## Finding the biaxial strain in the (0001) plane that gives WMoSe2S2 (P3m1) a wanted effective hole mass

For WMoSe2S2 (P3m1), we look for the biaxial strain in the (0001) plane that brings the effective hole mass to 0.865 mₑ, within 0.007 mₑ. Each setting is calculated with PBE+D3(BJ), using GPAW 26.7.0. The available settings are -0.75, 0, +0.75 and +1.5 %. Runs at other values are not possible.

Starting at +1.5 %, the value comes out as 0.723 mₑ. First run: extreme setting, value too low. Only the settings on one side remain, so +0.75 % comes next. Result: 0.765 mₑ. A straight line through the last two runs reaches the target at about -1.04 %. The nearest available setting is -0.75 %, which gives 0.864 mₑ. That is close enough to the target 0.865 mₑ, and the search ends after three runs.